We look for a crystal among 14 crystals that contain calcium with a mean nearest-neighbour distance of 2.9125 Å. A deviation of up to 0.0400 Å is accepted. Each candidate is calculated separately with SIESTA at the WC level. The table below gives the known mean atomic mass of each candidate.

| candidate | mean atomic mass (u) |
|---|---|
| CaZnO2 (Pmmn) | 34.36 |
| CaMg2Sb2 (P-3m1) | 66.44 |
| CaMgNCl (I-4m2) | 28.46 |
| Ca4InAuN2 (Amm2) | 62.51 |
| CaFeO2 (P4/mmm) | 31.98 |
| Ca3SbAs (Pm-3m) | 63.38 |
| Ca4ClF7 (Pm) | 27.40 |
| Ca2NbSnO6 (I4/m) | 38.78 |
| Rb2CaH4 (I4/mmm) | 30.72 |
| SrCaAsBr (P4/mmm) | 70.63 |
| CsCaF3 (cubic perovskite) | 46.00 |
| BaCa (CsCl type) | 88.70 |
| CaMg2N2 (P-3m1) | 23.34 |
| CaZnS2 (Pmmn) | 42.39 |

The choice is guided by earlier results for crystals that contain calcium. They show that a higher mean atomic mass mostly comes with a larger mean nearest-neighbour distance.

The search begins with Ca2NbSnO6, which gives 2.0995 Å. The result is below the target. The next candidate should have a higher mean atomic mass. We take SrCaAsBr, whose mean atomic mass is 70.63 u, and get 3.0310 Å. From a linear estimate, the target sits at a mean atomic mass of about 66.58 u. CaMg2Sb2 (66.44 u) is the closest candidate left. We get 2.9348 Å. This is the crystal the search was after. It took three runs to find it.